Using UPET 0.3.1 with PET-OMat-S, I determine which of 10 crystals of four elements has a volume per atom of 14.576 Å³, to within 0.700 Å³, by calculating one candidate after another.

For every candidate I already have the mean atomic mass:

| candidate | structure | mean atomic mass (u) |
|---|---|---|
| ScNi6C2S2 | Pm | 44.1 |
| AlIn4Sb4As | Imm2 | 104.8 |
| NbV3Si3Ge | Pm | 50.3 |
| Al6CoPtIr4 | P4/mmm | 98.7 |
| Zr2Hf3TiN6 | P2/m | 70.8 |
| LiNd2AgP4 | P-4m2 | 65.9 |
| NaBiPI | R3m | 97.5 |
| HfCdSbN | P3m1 | 106.7 |
| ScGaSeS2 | P2/m | 51.6 |
| FePb2TeSe2 | P3m1 | 126.0 |

Guide for the search: among crystals of four elements, earlier results show that a higher mean atomic mass mostly comes with a larger volume per atom. Run 1: ScGaSeS2, with a volume per atom of 22.718 Å³. Too high. The next candidate has a lower mean atomic mass: ScNi6C2S2 (44.1 u). The result is 13.439 Å³. I estimate with a straight line through the last two results that the target lies at a mean atomic mass of about 45.0 u. The nearest remaining candidate, NbV3Si3Ge (50.3 u), gives 14.355 Å³. This is the crystal sought. The search is complete.